The aim was to find the biaxial strain in the (0001) plane that brings the strain normal to the plane of WMoTe4 (P-6m2) to −0.879 %, within 0.200 %. I calculated it with LDA in SIESTA 5.4.2. My runs can be set up at -3, -1.5, +1.5 and +3 % and nowhere else.

At +3 %, the first run gives −1.518 %. The current value is too low. From physics, a crystal that is stretched in a plane usually gets thinner across it. The next setting is therefore −1.5 %, and there the value is 0.762 %. Drawing a straight line through the last two points puts the target at about +1.7 %. At +1.5 %, the closest available setting, the result is −0.779 %. The result meets the target of −0.879 % within the tolerance, so the search ends after three runs.